The question here is which of 14 crystals of space group C2/c has a band gap of 2.62 eV, within 0.20 eV, where the band gap is calculated with r2SCAN in the unnamed plane-wave code one candidate at a time. We start from the volume per atom of each candidate, which earlier calculations provide, as shown in the following table.

```
candidate  volume per atom (Å³)
Sc2GeO5                    12.7
SiSn                       24.6
KSbS2                      29.8
Ta2Se5                     24.8
Nb2S5                      23.0
AsO2                       10.4
ScTaO4                     11.0
Sr2MgPd2                   25.8
SbO2                       12.9
LaNbO4                     14.0
ThTi2O6                    12.2
MgZnO2                      9.5
BiO2                       14.3
YScSi2O7                   12.3
```

To pick candidates, we rely on what earlier results for crystals of space group C2/c show: those with a larger volume per atom mostly have a smaller band gap. A first calculation for Ta2Se5 gives a band gap of 0.20 eV. Below target. A candidate with a smaller volume per atom is taken: BiO2, volume per atom = 14.3 Å³, giving 1.64 eV. Because the result is too low, we choose AsO2 next, whose volume per atom of 10.4 Å³ is smaller. Its value is 2.61 eV. This crystal meets the tolerance, and the search closes after three runs.